Tuning the mean nearest-neighbour distance of ScInN2 (C2/m) by shear strain between [001] and [010]

Using SevenNet 0.13.0 with SevenNet-0, I looked for the shear strain between [001] and [010] at which the mean nearest-neighbour distance of ScInN2 (C2/m) came to 2.2790 Å, allowing a deviation of 0.0006 Å. Runs were possible at 0, +0.75, +1.5 and +2.25 % and at no other settings.

At 0 %, the first result was 2.2904 Å. The result from the first run, made at an end setting, was too high. Because no setting existed past that end, the search could only continue in one direction, and +0.75 % gave 2.2875 Å.

Right direction, not far enough. The next run, further along at +1.5 %, gave 2.2832 Å. Drawing a straight line through the last two results put the target at roughly +2.23 %, so I ran the closest available setting, +2.25 %. It gave 2.2790 Å. That was within the tolerance of the target, so the search stopped there.